**Finding the biaxial strain in its plane at which CdMoSeO6 (single layer) reaches a target effective hole mass**

At which biaxial strain in its plane does the effective hole mass of CdMoSeO6 (single layer) reach 2.077 mₑ, within 0.010 mₑ? This section answers the question with WC calculations in SIESTA 5.4.2. Calculations are available only at -3, -1.5, 0, +1.5 and +3 %.

Beginning at -1.5 %, the calculation returns 2.215 mₑ.

The value exceeds the target, but one run alone does not reveal the direction to go. A second run at +1.5 % gives 2.045 mₑ.

The runs at -1.5 % and +1.5 % fall on either side of the target. A run at 0 %, between the two, gives 2.071 mₑ.

The value falls within the tolerance, which ends the search after three runs.